**Selecting among films with (11-20) faces that contain oxygen a crystal with a chosen electron affinity**

We wish to identify which of 10 films with (11-20) faces that contain oxygen comes within 0.100 eV of an electron affinity of 2.007 eV. Each candidate is calculated separately in Quantum ESPRESSO with PBEsol. Earlier calculations have already given the band gap of every candidate. These values are collected in the following table.

| candidate | crystal structure | film | band gap (eV) |
|---|---|---|---|
| LiInO2(11-20) | R-3m | 9.5 Å | 1.6 |
| Y6Sc3Al3S4O14(11-20) | – | 8 Å, S at the surface | 3.1 |
| InAgO2(11-20) | R-3m | 6.6 Å | 0.5 |
| NaAlO2(11-20) | R-3m | 5.7 Å | 3.7 |
| YCuO2(11-20) | R-3m | 7.0 Å | 2.1 |
| LiGaO2(11-20) | R-3m | 5.8 Å | 2.6 |
| ZrZnO3(11-20) | R3c | 10.6 Å | 3.1 |
| GaInCu2O4(11-20) | P-3m1 | 7.8 Å | 0.3 |
| KClO3(11-20) | R3m | 8.6 Å | 5.3 |
| CaSb2O6(11-20) | P-31m | 7.9 Å | 1.7 |

Within films with (11-20) faces that contain oxygen, earlier results show that the electron affinity is mostly smaller when the band gap is larger. This observation guides the choice that follows.

The first candidate is GaInCu2O4(11-20), with a calculated electron affinity of 4.324 eV.

This is too high, so we next choose a crystal with a larger band gap: Y6Sc3Al3S4O14(11-20), whose band gap is 3.1 eV. It gives 4.088 eV.

Since the value is too high, the next candidate should have a larger band gap. We take KClO3(11-20) (5.3 eV) and find 1.187 eV.

We are below the target, so we look for a smaller band gap. The choice falls on NaAlO2(11-20), with 3.7 eV, which gives 1.993 eV.

This is the crystal we were looking for, and the search ends here after four runs.